PBEsol calculations in GPAW 26.7.0 locate the biaxial strain in the (0001) plane that gives Zr2SN2 (P-3m1) a density of 5.55 g/cm³, within 0.01 g/cm³. We can run calculations only at -1, 0, +1 and +2 %.

A first calculation at 0 % returns 5.69 g/cm³. The current result is too high, and stretching a crystal usually lowers its density. The search therefore tries +1 % next and obtains 5.62 g/cm³. A linear estimate from the last two results points to roughly +2.0 %, so the next run goes to +2 %, the closest available setting, and returns 5.55 g/cm³. That meets the target of 5.55 g/cm³ within the tolerance, and the search stops.